### Films with (010) faces that contain phosphorus selected by band gap

Which of 8 films with (010) faces that contain phosphorus has a band gap of 1.324 eV, to within 0.060 eV? The band gap is obtained candidate by candidate from r2SCAN+D3(BJ) calculations in the unnamed plane-wave code. Earlier calculations give the mean nearest-neighbour distance of each candidate, as listed in the following table.

```json
[
  {"candidate": "Al2GaAsP2(010)", "crystal structure": "Imm2", "film": "7.8 Å", "mean nearest-neighbour distance (Å)": 2.35},
  {"candidate": "ZnP2(010)", "crystal structure": "Pna2_1", "film": "5.1 Å", "mean nearest-neighbour distance (Å)": 2.21},
  {"candidate": "GaIn2AsP2(010)", "crystal structure": "Cc", "film": "18.5 Å", "mean nearest-neighbour distance (Å)": 2.43},
  {"candidate": "Ga3Sb2P(010)", "crystal structure": "Imm2", "film": "18.7 Å", "mean nearest-neighbour distance (Å)": 2.45},
  {"candidate": "Si6P2N4O3(010)", "crystal structure": "–", "film": "8 Å, P at the surface", "mean nearest-neighbour distance (Å)": 1.70},
  {"candidate": "AlGa2P3(010)", "crystal structure": "Imm2", "film": "11.7 Å", "mean nearest-neighbour distance (Å)": 2.33},
  {"candidate": "Nb2As3P(010)", "crystal structure": "Cm", "film": "5.0 Å", "mean nearest-neighbour distance (Å)": 2.49},
  {"candidate": "In5AsP3N(010)", "crystal structure": "Imm2", "film": "4.1 Å", "mean nearest-neighbour distance (Å)": 2.38}
]
```

Among films with (010) faces that contain phosphorus, a larger mean nearest-neighbour distance has in earlier results mostly gone together with a smaller band gap, and the selection follows this relation. AlGa2P3(010) is taken first and gives 1.402 eV. The value lies above the target. The search therefore moves to Al2GaAsP2(010), with a larger mean nearest-neighbour distance of 2.35 Å, and obtains 1.498 eV. The result for Al2GaAsP2(010) moved away from the target, contrary to the rule of thumb, so the mean nearest-neighbour distance does not determine the outcome alone. The search continues. As the result exceeds the target, the next candidate has a larger mean nearest-neighbour distance. This is GaIn2AsP2(010), at 2.43 Å, which gives 1.318 eV. This crystal thus meets the target of 1.324 eV within the tolerance and ends the search after three runs.